## Minimum direct gap among crystals of space group R-3c

Among 11 crystals of space group R-3c, one is sought whose minimum direct gap equals 2.35 eV, to within 0.30 eV. Candidates are calculated one after another with r2SCAN, using GPAW 26.7.0. Each candidate's mean atomic mass has been determined previously and is shown below.

| candidate | mean atomic mass (u) |
|---|---|
| Na2Ta4O11 | 55.6 |
| Bi2O3 | 93.2 |
| Ca4PdO6 | 33.0 |
| NbCuO3 | 40.9 |
| AlBO3 | 17.2 |
| Al2O3 | 20.4 |
| LuAsO3 | 59.6 |
| InCl3 | 55.3 |
| AlF3 | 21.0 |
| ScF3 | 25.5 |
| LaCoO3 | 49.2 |

In crystals of space group R-3c, a higher mean atomic mass has usually been associated with a smaller minimum direct gap. This observation, limited to crystals of space group R-3c, guides the order in which candidates are examined. The first candidate is NbCuO3, and its minimum direct gap comes out at 0.47 eV. The value lies below the target. The next candidate is therefore ScF3, with a lower mean atomic mass of 25.5 u, and its calculation yields 7.18 eV. The last two results, taken along a straight line, suggest a mean atomic mass near 36.6 u. Among those not yet calculated, Ca4PdO6 comes closest at 33.0 u. Its result is 2.23 eV. Accordingly, this is the crystal sought, and no further candidates need to be examined.